## Screening crystals of space group Pm by minimum direct gap

This search goes through 15 crystals of space group Pm to find one whose minimum direct gap is 0.98 eV, within 0.05 eV. Candidates are run one at a time with HSEsol in VASP 6.6.1. We did not relax the structures with the same method: that step was done with PBE+D3(BJ).

The table below lists the mean atomic mass of each candidate, which is already known.

```
candidate,mean atomic mass (u)
GaIn3Se4,91
ZrPtSe2S2,85
TiPtSe2S2,78
Bi3SbTe6,151
BiSb3Te6,134
PtSnSe2S2,89
Hf4SeS7,85
Zr4SeS7,56
BiSb3Te2Se4,115
TaGaSe2S2,79
WMoSeS3,76
WMoSe2S2,84
HfTiAs2Br2,89
W2Mo2TeSe7,103
Sn4SeS7,65
```

To choose the next candidate, the workflow relies on earlier results for crystals of space group Pm: in these, a higher mean atomic mass mostly comes with a smaller minimum direct gap.

We start with PtSnSe2S2, which gives 1.08 eV. The target lies below this result, so the search continues with GaIn3Se4, which has a higher mean atomic mass of 91 u. It yields 0.99 eV. Since this matches 0.98 eV within the tolerance, the search ends with this crystal.